This section determines, by calculation with vdW-DF-cx in SIESTA 5.4.2, the share of S replaced by Se that gives HfSnS4 (P3m1) a band gap of 0.52 eV to within 0.03 eV. The geometries on which these values rest were obtained by relaxation with PBE+D3(BJ). At settings other than 0, 37.5, 50, 87.5 and 100 %, no runs could be done.

Starting at 37.5 %, one obtains 0.78 eV.
Being too high, the result calls for a change of setting whose direction is not yet known. The run at 0 % gives 0.97 eV.
A straight line through the last two runs reaches the target at about 89 %. The nearest available setting is 87.5 %, which gives 0.54 eV.
With this value the tolerance is met, and the search is complete.